Using PBEsol in Quantum ESPRESSO, the Fermi velocity is calculated for candidates from a set of 10 crystals of space group R-3m that contain selenium, one after another, until one reaches 4.30 ×10⁵ m/s within 0.20 ×10⁵ m/s.

The table lists each candidate together with its mean atomic mass, which is already known.

```
candidate  mean atomic mass (u)
Sc2SeS                       50
VGaSe2                       70
Zr2SeN                       69
Cd2SeS                       84
Zr2SeC                       68
Ag2SeS                       82
Fe2SeO                       52
Ag2TeSe                     106
Sc2TeSe                      74
Hg2TeSe                     152
```

Among crystals of space group R-3m that contain selenium, a higher mean atomic mass has mostly gone with a higher Fermi velocity in earlier results, and the search makes use of this.

Starting with Fe2SeO, the search obtains a Fermi velocity of 2.35 ×10⁵ m/s.

The value falls short of the target. The next choice is Ag2SeS, which has a higher mean atomic mass of 82 u, and the calculation gives 7.21 ×10⁵ m/s.

From the last two results, a linear estimate puts the target at a mean atomic mass of about 64 u. The best match among the remaining candidates is Zr2SeC, with 68 u. It gives 3.64 ×10⁵ m/s.

A linear estimate from the last two results suggests a mean atomic mass of roughly 71 u. The closest remaining candidate is VGaSe2 (70 u), which yields 4.43 ×10⁵ m/s.

Since this result is within the tolerance of the target value, the search among the candidates is complete.